To find the strain along [1-100] under uniaxial stress that brings the uniaxial stress of SiC (R3m) to 6.2 GPa (tolerance 0.7 GPa), we ran a series of Tersoff calculations in LAMMPS 22 Jul 2025. Within this study, runs can be made at -1.5, -0.75, +0.75 and +1.5 % and at no other setting.

A first calculation at -0.75 % results in -3.4 GPa. At this stage the result was too low. It is known that more stretching needs more tensile stress, so +0.75 % was chosen next, giving 3.3 GPa. From a straight line through the two most recent points, the target lies at roughly +1.40 %. At +1.5 %, the closest setting available, we obtain 6.7 GPa. The result agrees with the target of 6.2 GPa within the tolerance, so the search stopped here.